The question is which of 10 crystals of four elements has a bulk modulus of 141 GPa, to within 6 GPa. The bulk modulus is calculated for one candidate at a time with MACE-MPA-0+D3(BJ) in MACE 0.3.16. The table below gives the formation energy of every candidate, taken from earlier calculations.

```
candidate    structure  formation energy (eV/atom)
Si4GeSnO12          C2                      -2.554
HfSn3Se3S5          Pm                      -0.758
Ba2YTaO6        P4/mmm                      -3.333
GaInCdO4          Imma                      -1.745
Bi2Sb2Te3S3       C2/m                      -0.281
ZrGe2SnO6          R3m                      -2.057
WMoTe2S2         P-6m2                      -0.531
LiGa2AgSe4         I-4                      -0.685
SiGe2SnO8         Imm2                      -2.086
HfGe2SnO8         Cmm2                      -2.307
```

Earlier results for crystals of four elements show that those with a higher formation energy mostly have a lower bulk modulus, which guides the choice here.

First up is SiGe2SnO8, which gives 226 GPa. Above target, hence a candidate with a higher formation energy: HfSn3Se3S5, with -0.758 eV/atom, giving 37 GPa. On a straight line through the last two results, the target would lie at a formation energy of roughly -1.489 eV/atom. Among the remaining candidates GaInCdO4 comes closest, with -1.745 eV/atom. It gives 139 GPa. This crystal meets the target of 141 GPa, so no further candidates need checking.